Searching among crystals of space group P-6m2 for a set value of linear thermal expansion coefficient at 300 K

Among 13 crystals of space group P-6m2, which one has a linear thermal expansion coefficient at 300 K of 6.8 ×10⁻⁶/K? The tolerance is 0.5 ×10⁻⁶/K. Candidates are calculated one after another with PET-OMAD-S in UPET. The shear modulus of each candidate is known from earlier calculations. The values are listed below.

```
candidate  shear modulus (GPa)
NiRh3                    114.2
TiWN2                    207.6
Al3Pt                     26.1
ZrMoC2                   150.9
Al3Rh                     40.8
LaScO3                    37.4
TaVN2                    215.4
Sc7Ti                     31.0
NiRu3                    142.9
NiIrRu2                  146.3
Al3Ag                     24.9
NbVN2                    210.2
BaScGeH                   28.3
```

Within crystals of space group P-6m2, the shear moduli and linear thermal expansion coefficients at 300 K from earlier results mostly move in opposite directions. A higher shear modulus thus points to a smaller linear thermal expansion coefficient at 300 K. This guides which candidate is tried next.

The search begins with NiRh3, which gives a linear thermal expansion coefficient at 300 K of 9.8 ×10⁻⁶/K. The value is above the target. The next candidate needs a higher shear modulus. NiIrRu2 has 146.3 GPa and gives 6.9 ×10⁻⁶/K. This crystal meets the requirement. The search ends after two runs.